# Which of the crystals of space group Pmna that contain oxygen had the wanted net spin moment per atom

To find which of 13 crystals of space group Pmna that contain oxygen reached a net spin moment per atom of 0.421 μB, within 0.050 μB, candidates were calculated singly with PBE+U in VASP. Below are the candidates together with their volume per atom, as found in earlier calculations.

```
candidate   volume per atom (Å³)
NaGa3Co2O8                 10.75
FeAs2O6                    17.62
LiCo5O8                     9.42
NaCrGa4O8                  10.80
LiGa3Co2O8                  9.74
V5AgO8                     11.86
Fe5AgO8                    11.46
NaMn2Ga3O8                 11.23
Cr5AgO8                    11.37
LiGa3Fe2O8                 10.49
Cr2Ga3AgO8                 11.33
Cr5TlO8                    12.01
NaMn5O8                    11.53
```

Earlier results for crystals of space group Pmna that contain oxygen showed that those with a larger volume per atom mostly had a larger net spin moment per atom, and this guided the choice. The search began with NaMn5O8, which gave 1.429 μB. Since the value was above the target, LiCo5O8 was tried next, with a smaller volume per atom of 9.42 Å³. The result was 0.000 μB. Joining the last two results with a straight line suggested a volume per atom near 10.04 Å³. LiGa3Co2O8, at 9.74 Å³, was the nearest remaining choice and gave 0.000 μB. Too low, and the search moved to a larger volume per atom, choosing Cr2Ga3AgO8 (11.33 Å³), which gave 0.429 μB. This crystal met the target, and the search ended there.